**Selecting one of the crystals that contain lithium by band gap**

This section searches 11 crystals that contain lithium for one with a band gap of 3.00 eV within 0.10 eV. Each candidate's band gap is calculated in turn with rSCAN, using VASP 6.6.1. The crystal structures were relaxed beforehand with PBEsol, a different method from the one used for the values here. The search is guided by the mean atomic mass, which is already known for all candidates:

| candidate | mean atomic mass (u) |
|---|---|
| Li3TlSe2 (Cmme) | 64 |
| LiCrO2 (C2/m) | 23 |
| LiMnAs (P4/nmm) | 46 |
| BaLiAs (P-6m2) | 73 |
| Li2MnF6 (P-3m1) | 20 |
| LiLaVAs2 (Pmmm) | 69 |
| Li2PtF6 (P4_2/mnm) | 36 |
| LiGa2CuS4 (I-42m) | 42 |
| LiPt (WC type) | 101 |
| Li2PdH2 (I4/mmm) | 24 |
| Li2TaNbO6 (C2) | 38 |

Earlier results for crystals that contain lithium show that those with a higher mean atomic mass mostly have a smaller band gap, and this guides the choice of candidates.

1. A first calculation, for Li2PdH2, returns 0.00 eV.
2. Since the result is below the target, Li2MnF6 is chosen next for its lower mean atomic mass of 20 u. Its result is 3.06 eV.

This is the crystal that was sought, and the search ends here.